Screening crystals that contain arsenic for a target shear modulus

Which of 11 crystals that contain arsenic has a shear modulus of 37.95 GPa, to within 2.00 GPa? To answer this, the shear modulus is calculated candidate by candidate with MACE-MPA-0, using MACE 0.3.16. Earlier calculations provide the mean nearest-neighbour distance for every candidate, and these values are collected in the table below.

```
candidate             structure  mean nearest-neighbour distance (Å)
EuRh2SiAs                  Cmcm                                 2.56
In2AsP                     P3m1                                 2.61
Co3Ni3As4P2                  Cm                                 2.26
In3AsP2                   I-4m2                                 2.61
Li9SbAs2                   Immm                                 2.68
AlGa3In2As3P3                Cm                                 2.45
Ga4Sb2AsP                    Pm                                 2.48
Al4AsP3                    Amm2                                 2.39
GaInAs2                   P-4m2                                 2.58
Al2AsP                    F-43m                                 2.41
RbAsO3         cubic perovskite                                 2.13
```

For crystals that contain arsenic, earlier results indicate that a larger mean nearest-neighbour distance mostly comes with a lower shear modulus, so the next candidate is picked accordingly.

The search starts with In3AsP2, whose shear modulus is calculated to be 26.14 GPa. Because the last result is too low, we move to Ga4Sb2AsP, whose mean nearest-neighbour distance of 2.48 Å is smaller. The calculation yields 29.63 GPa. From the last two results on a straight line, the target lies at about 2.17 Å in mean nearest-neighbour distance. The run on RbAsO3 (2.13 Å) gives 87.52 GPa. To bring the value down toward the target, a crystal with a larger mean nearest-neighbour distance is chosen next: Al2AsP, at 2.41 Å, which gives 38.55 GPa. This lies within the tolerance around the target of 37.95 GPa, so this crystal is the one sought, found after four runs.